The thickness of a film with (11-20) faces is varied until the ionisation energy of YH2Cl (P6/mmm), calculated with HSE06 in Quantum ESPRESSO, lies within 0.090 eV of 5.157 eV. Before these calculations, all structures had been relaxed with r2SCAN. The choice is limited to 3.8, 7.6, 11.4 and 15.2 Å, since runs are possible only there.

At 11.4 Å, the first run gives 5.353 eV. This is too high, and one run does not show which way to go, so a second run follows at 15.2 Å. It gives 5.122 eV. That is close enough to 5.157 eV. The search needed two runs in all.